Calculations with r2SCAN in the unnamed code determine the biaxial strain in the plane normal to [111] at which BeTe (zinc blende) has an energy above the undeformed crystal of 1.4 meV/atom, to within 0.4 meV/atom. Runs are available only at +0.42, +0.83, +1.25, +1.67, +2.08 and +2.5 %.

Run 1 at +1.25 % yields 3.1 meV/atom. The value is too high. Since the energy rises as the crystal is deformed further, the next setting is +0.83 %, which gives 1.4 meV/atom. The target is 1.4 meV/atom, and this result is within tolerance. The search ends after two runs.